## Setting the pressure for a given mean nearest-neighbour distance of SnPb4Se2S3 (I4/mmm)

The mean nearest-neighbour distance of SnPb4Se2S3 (I4/mmm) is to be brought to 2.920 Å, within 0.003 Å, by choice of the pressure. Runs at several settings are calculated with PBEsol in VASP 6.6.1. No settings other than 0, 1, 2 and 4 GPa are accessible for the runs.

At 2 GPa, a value of 2.907 Å is found in the first run. It is known that pressure usually brings the atoms closer together. With the current value too low, the search was therefore moved to 0 GPa, which gave 2.933 Å. A straight line through the last two runs reaches the target at about 1.0 GPa. The nearest available setting, 1 GPa, gives 2.920 Å. Since the tolerance is satisfied, the search stops at this point, after three runs.